Goal: find, among 13 films with (11-20) faces, a crystal whose minimum direct gap is 1.11 eV within 0.09 eV. Calculations use PBEsol in the unnamed plane-wave code, one candidate at a time. Previous calculations give these mean nearest-neighbour distances for the candidates.

```
candidate	crystal structure	film	mean nearest-neighbour distance (Å)
Al2GaAs2P(11-20)	P3m1	4.0 Å	2.349
MgTiO3(11-20)	R3c	7.6 Å	1.874
ZnInAsTe(11-20)	R3m	8.6 Å	2.515
Si6GeC(11-20)	R3m	3.7 Å	2.109
MgCdS2(11-20)	P3m1	8.1 Å	2.417
ZnInAsSe(11-20)	R3m	4.2 Å	2.436
AlIn2P3(11-20)	P3m1	8.1 Å	2.430
GaIn4P5(11-20)	R3m	4.1 Å	2.427
InF3(11-20)	R-3c	5.4 Å	2.002
Al2O3(11-20)	R3m	7.5 Å	1.794
AlInSbP(11-20)	R3m	4.2 Å	2.452
MgCd3Te4(11-20)	R3m	9.2 Å	2.758
Ga3In2As5(11-20)	R3m	4.1 Å	2.441
```

Earlier results for films with (11-20) faces show that those with a larger mean nearest-neighbour distance mostly have a smaller minimum direct gap. This guides the choice among the candidates.

MgTiO3(11-20) is calculated first and gives 3.12 eV. Too high. Next is ZnInAsTe(11-20), which has a larger mean nearest-neighbour distance (2.515 Å), giving 1.08 eV. This is the crystal we were looking for, so the search stops here.